Suppose we want the density of Li2MoGeO6 (R-3) to be 4.994 g/cm³, give or take 0.010 g/cm³. What pressure is needed? Calculations with PET-OMAD-S, using UPET, will tell us. Only the following settings are available for the runs: 0, 2, 4, 6 and 8 GPa.

A first run at 0 GPa returns 4.865 g/cm³. With the value currently too low, we can use the fact that pressure raises the density. This points us to 2 GPa, which gives 4.927 g/cm³. If we draw a straight line through the last two results, it meets the target at roughly 4.2 GPa. We therefore run at 4 GPa, the closest available setting, and get 4.988 g/cm³. This is within the tolerance, so the search ends here.